The task is to pick, from 11 films that contain phosphorus, a crystal whose electron affinity is 5.054 eV, give or take 0.060 eV. Each candidate is calculated in turn with PBEsol, using VASP. Here are the candidates together with their band gaps, taken from earlier calculations.

| candidate | crystal structure | film | band gap (eV) |
|---|---|---|---|
| Ga4Sb2AsP(010) | Cm | 8.3 Å | 0.8 |
| Ba2PCl(11-20) | R-3m | 4.6 Å | 1.4 |
| Al3As2P(010) | Cc | 6.0 Å | 0.2 |
| AlIn2P3(100) | I-4m2 | 4.1 Å | 1.7 |
| In2SbP(110) | – | 9 Å, P at the surface | 0.5 |
| AlPO4(100) | I-4 | 10.1 Å | 3.9 |
| In3As2P(100) | Imm2 | 6.4 Å | 0.4 |
| GaP(110) | zinc blende | 5.8 Å | 0.3 |
| CdSnP2(110) | I-42d | 8.3 Å | 0.9 |
| Sr2InPO6(110) | Fm-3m | 8.2 Å | 0.2 |
| CaIn2P2(11-20) | P6_3/mmc | 8.0 Å | 0.3 |

When we choose among the candidates, a pattern from earlier results helps. In films that contain phosphorus, those with a larger band gap mostly have a smaller electron affinity.

1. To begin, we calculate Al3As2P(010) and obtain an electron affinity of 5.190 eV.
2. The result is above the target. Moving to a larger band gap leads to GaP(110), whose band gap is 0.3 eV. The calculation gives 5.092 eV.

We can stop here: this crystal meets the target of 5.054 eV.